Problem: find a crystal among 15 films with (001) faces that contain molybdenum with a surface energy of 3.36 J/m², within 0.10 J/m². Method: calculate the surface energy with PBE in Quantum ESPRESSO 7.5, candidate by candidate.

From earlier calculations we know the mean nearest-neighbour distance of each candidate. These values are collected below.

| candidate | crystal structure | film | mean nearest-neighbour distance (Å) |
|---|---|---|---|
| MoSi(001) | P2_13 | 4.9 Å | 2.4680 |
| HfMoSi(001) | Pnma | 12.3 Å | 2.5834 |
| MoP4(001) | C2/c | 11.0 Å | 2.2395 |
| Mo2C(001) | Pbcn | 10.4 Å | 2.0832 |
| W2MoSi6(001) | C222 | 13.3 Å | 2.5111 |
| Mo3Si4Ge2(001) | C2/m | 18.6 Å | 2.5900 |
| CoMoSi(001) | Pnma | 10.4 Å | 2.3551 |
| W2Mo(001) | Fmmm | 6.7 Å | 2.6883 |
| Nb3Mo4(001) | C2/m | 21.3 Å | 2.7252 |
| NiMo(001) | P4/nmm | 10.9 Å | 2.5115 |
| CaMoO4(001) | I4_1/a | 5.8 Å | 1.8726 |
| SrMoO4(001) | I4_1/a | 6.1 Å | 1.9037 |
| MoSi2(001) | I4/mmm | 11.8 Å | 2.5579 |
| FeMo2(001) | Fmmm | 6.4 Å | 2.5865 |
| MoO2(001) | P4_2/mnm | 6.4 Å | 1.8718 |

In films with (001) faces that contain molybdenum, as earlier results show, the surface energy is mostly higher where the mean nearest-neighbour distance is larger. This points to which candidate to take.

Our first choice is FeMo2(001), and its surface energy is 2.94 J/m². The result is below the target. We therefore turn to a crystal with a larger mean nearest-neighbour distance, namely W2Mo(001) (2.6883 Å), and obtain 3.33 J/m². Its value matches the target of 3.36 J/m² within the tolerance, and the search stops after two runs.